## Search over pressure for the density of La2H2C (I-4m2)

This section finds, by r2SCAN calculations in VASP 6.6.1, the pressure at which the density of La2H2C (I-4m2) comes within 0.050 g/cm³ of 3.727 g/cm³. Calculations are available only at 0, 2, 4, 6 and 8 GPa.

At 8 GPa, the calculation yields 4.619 g/cm³. The result is too high. The next setting, 4 GPa, was taken on the side indicated by the fact that pressure raises the density. It gave 4.148 g/cm³. The straight line through the previous two results meets the target at roughly 0.4 GPa, so the next run is at 0 GPa, the closest setting available. It gives 3.694 g/cm³. This is within the tolerance of the target, and the search ends.